For SiGe (zinc blende), which thickness of a hydrogen-capped film with (110) faces gives an electron affinity of 3.027 eV within 0.030 eV? Calculations with PBE in CP2K decide. Runs can be made only at 3.9, 5.9, 7.8 and 9.8 Å.

First result, at 9.8 Å, is 3.121 eV. Since the first run already sat at an end of the range and came out too high, every remaining candidate lies on one side of it. Next: 7.8 Å. Result: 3.033 eV. This is close enough to the target, and the search ends here after two runs.